**Finding a crystal with a chosen effective electron mass among crystals of four elements**

Which of these 9 crystals of four elements has an effective electron mass of 0.60 mₑ, within 0.01 mₑ? I calculate the effective electron mass one candidate at a time, with PBE+D3(BJ) in SIESTA 5.4.2. All structures had been relaxed with PBEsol first. I start from the band gaps calculated earlier for each candidate.

```
candidate             band gap (eV)
AlIn2AsP2 (I-4m2)              1.06
Cs4Sn3PbCl12 (Im-3m)           0.94
Al3SbAsP (Cm)                  0.90
MgCu2SnS4 (I-4)                0.52
Al2GaIn2As5 (R3m)              0.40
MgZn2CdO4 (Cm)                 0.88
SiGeSnN4 (P2_1/m)              1.85
MgGa2GeN4 (I-4)                2.03
La2AlGaO6 (P4/mbm)             3.54
```

Among crystals of four elements, a larger band gap has mostly gone with a larger effective electron mass in earlier results. This guides my choice. Starting with Al3SbAsP: 0.33 mₑ. Below target. The next choice is MgGa2GeN4, with a larger band gap of 2.03 eV, giving 0.18 mₑ. MgGa2GeN4 went the wrong way, contrary to the rule of thumb. The band gap does not decide everything. The search goes on. To raise the result, we choose a larger band gap. The candidate La2AlGaO6 (3.54 eV) gives 0.60 mₑ. This crystal fits, which ends the search.